## Log: Young's modulus of Pd (fcc) as a function of share of Pd replaced by Au

Using EAM in LAMMPS, I vary the share of Pd replaced by Au until the Young's modulus of Pd (fcc) is 104.72 GPa to within 3.00 GPa. The settings open to me are 0, 25, 50, 75 and 100 %, and nothing else.

I started at 25 % and got 115.75 GPa.
That is too high, and one run does not tell me which way to go, so I made a second run at 50 %. It gives 105.66 GPa.
Good enough: the result is within tolerance, and I made two runs in total.